This search looks for the biaxial strain in the (110) plane that brings the density of TiC (rock salt) to 4.93 g/cm³, within 0.01 g/cm³, using r2SCAN in the unnamed plane-wave code. Calculations are available at -0.8, 0, +0.8 and +1.6 % and at no other settings.

A first calculation at -0.8 % yields 4.96 g/cm³.

Next run: +0.8 %, chosen because the value is too high and stretching a crystal usually lowers its density. It gives 4.85 g/cm³.

Following a straight line through the last two runs, about -0.36 % should hit the target. At 0 %, the nearest setting available, the result is 4.91 g/cm³.

No available setting gives 4.93 g/cm³ within the tolerance. Between the neighbours -0.8 % and 0 % it would be reached at about -0.32 %, judging by a straight line through their results. Closest run: 0 %, 4.91 g/cm³.